At what pressure does the lattice parameter b of BaZrAl2O6 (P2_1/c) reach 5.20 Å, to within 0.01 Å? We answer this with r2SCAN calculations in VASP 6.6.1. Calculations are available only at 0, 2.5, 5 and 10 GPa, so the answer has to be one of these settings.

At 2.5 GPa, the starting point, the result is 5.17 Å. At present the result is too low. We know that pressure usually shortens the lattice parameters, and this points towards 0 GPa. That setting gives 5.20 Å. With 5.20 Å at 0 GPa, the target of 5.20 Å is met, after two runs.